The aim is to find the strain along [110] under uniaxial stress that brings the mean nearest-neighbour distance of ScN (rock salt) to 2.1963 Å, with a tolerance of 0.0010 Å. Runs were done with LDA in SIESTA. The available settings are limited to -2.4, -1.6, -0.8 and 0 %.

Starting at 0 %, the result is 2.2164 Å. The value so far is too high. Since stretching a crystal usually moves its atoms apart, the next run uses -0.8 %, which gives 2.2093 Å. A linear estimate from the last two runs puts the target at about -2.26 %. The closest setting available, -2.4 %, was used and gives 2.1957 Å. That lies within the tolerance, and no further runs were needed.